Finding the biaxial strain in the (001) plane that sets the density of ZnHg2Pd (Pmm2)

The target is a density of 13.45 g/cm³ for ZnHg2Pd (Pmm2), within 0.02 g/cm³. The setting to vary is the biaxial strain in the (001) plane. Each run uses PBEsol in VASP. The available settings are -3, -1.5, 0, +1.5 and +3 %, and no others.

At 0 %, the first run gives 13.57 g/cm³. At this point the value is too high. The next setting follows from a known fact: stretching a crystal usually lowers its density. So we take +1.5 %. This gives 13.53 g/cm³.

A straight line through the last two runs reaches the target at about +4.5 %. The nearest available setting is +3 %. It gives 13.46 g/cm³. This is within the tolerance. The search ends.

The runs are collected in the following table, in the order they were made.

```
strain (%)  density (g/cm³)
0                     13.57
1.5                   13.53
3                     13.46
```